Question: at which biaxial strain in the (0001) plane does the strain normal to the plane of In6As5P (P3m1) reach -0.71 %, within 0.10 %? The answer is obtained from PET-OMAD-S calculations in UPET 0.3.1. Calculations are available only at -2.4, -1.2, +1.2 and +2.4 %.

Starting at -1.2 %, the value obtained is 0.74 %. The result is too high. The next setting, +2.4 %, was taken on the side indicated by the fact that a crystal that is stretched in a plane usually gets thinner across it. It gave -1.42 %. The straight line through the previous two results meets the target at roughly +1.2 %, so the next run is at +1.2 %, the closest setting available. It gives -0.72 %. This meets the target within the tolerance. No further runs were made.